For SiGe2Sn (P3m1), we seek the strain along [1-100] under uniaxial stress giving a volume per atom of 25.82 Å³, with a tolerance of 0.03 Å³, from GFN1-xTB calculations carried out in tblite. Calculations are available only at -3, -1.5, 0, +1.5 and +3 %.

The calculation at -1.5 %, the starting point, gives 25.33 Å³.

It is known that stretching a crystal usually gives it more volume. As the result was too low, the search moved to +1.5 % and obtained 25.64 Å³.

From the last two runs, a linear estimate puts the target at about +3.2 %. The closest available setting is +3 %, which gives 25.80 Å³.

The target of 25.82 Å³ is thus met within the tolerance, and the search stops here.

The table below lists every run described above, in chronological order.

```
strain (%)  volume per atom (Å³)
-1.5                       25.33
1.5                        25.64
3                          25.80
```